We want the biaxial strain in the (010) plane that brings the strain normal to the plane of TiAlCoMo (Pmmm) to 1.4 %, to within 0.3 %. Calculations with PBE in VASP 6.6.1 are used to find it. In this workflow the setting can take the values -3, -1.5, +1.5 and +3 % and nothing in between.

At +3 %, the first calculation gives −2.7 %. The current value is too low. Since a crystal that is stretched in a plane usually gets thinner across it, the next setting has to lie on the side that corrects this, which is −1.5 %. It gives 1.4 %. Since this is close enough to 1.4 %, within the tolerance, no further runs are needed. The search took two runs in total.